Can one of 11 crystals of three elements reach a Young's modulus of 97.7 GPa? A match within 8.0 GPa counts. We test candidates one after another with r2SCAN, run in VASP.

For each candidate, the volume per atom comes from earlier calculations. They are listed here.

| candidate | structure | volume per atom (Å³) |
|---|---|---|
| GdGaO3 | cubic perovskite | 11.132 |
| NbAl5Pt2 | I4/mmm | 15.280 |
| Al3SbAs2 | Cmcm | 19.861 |
| SiCO4 | F-43m | 13.235 |
| Hf2SiN4 | spinel | 11.456 |
| SrAuO2 | P4/mmm | 15.170 |
| Mg8Si3Ge | Pm-3m | 21.203 |
| ReMoO6 | P4mm | 13.550 |
| Sc3TlC | Pm-3m | 18.760 |
| AlGaO3 | cubic perovskite | 9.518 |
| Ca3GeN | Pm-3m | 22.146 |

The choice follows a trend seen in earlier results for crystals of three elements. In these crystals, the Young's modulus mostly falls as the volume per atom rises. A larger volume per atom usually means a lower Young's modulus.

1. Mg8Si3Ge comes first. It gives 118.0 GPa.
2. Too high. Ca3GeN has a larger volume per atom, namely 22.146 Å³, so it comes next. It gives 100.7 GPa.

This crystal is the one that was sought, and the search stops.